### Crystals that contain tantalum: which one has the wanted density

This search covers 14 crystals that contain tantalum. The goal is a density of 9.7 g/cm³, within 0.3 g/cm³. Each candidate is calculated in turn with r2SCAN+D3(BJ)-ATM in the unnamed plane-wave code. For every candidate, the mean atomic mass is already available. The list follows.

```
candidate                  mean atomic mass (u)
CsTaO3 (cubic perovskite)                    72
Ta5W2C7 (R-3m)                               97
TaC (rock salt)                              96
KTaO3 (cubic perovskite)                     54
TaAlO4 (C2/m)                                45
LiTaSe3 (R3c)                                85
HfTaSeS3 (P3m1)                              89
TaWS4 (Cm)                                   82
RbTaO3 (cubic perovskite)                    63
YTaO4 (P2/c)                                 56
Y2TaNbO8 (C2)                                48
TaWMo2P4 (Pmm2)                              85
TaW2CN2 (Cm)                                 98
Ti3TaGe2 (I4mm)                              78
```

Earlier results for crystals that contain tantalum show a trend. Those with a higher mean atomic mass mostly have a higher density. This trend guides the choice of candidates.

The search starts with CsTaO3. The result is 8.7 g/cm³. This is too low. So a crystal with a higher mean atomic mass is next: Ti3TaGe2, with 78 u. It gives 8.1 g/cm³. The result for Ti3TaGe2 moved away from the target, against the rule of thumb. So the mean atomic mass is not all that counts. The search goes on. Since the value is too low, I move to TaWMo2P4, whose mean atomic mass is higher at 85 u. The result is 9.7 g/cm³. This matches the target of 9.7 g/cm³ within the tolerance. The search ends with this crystal.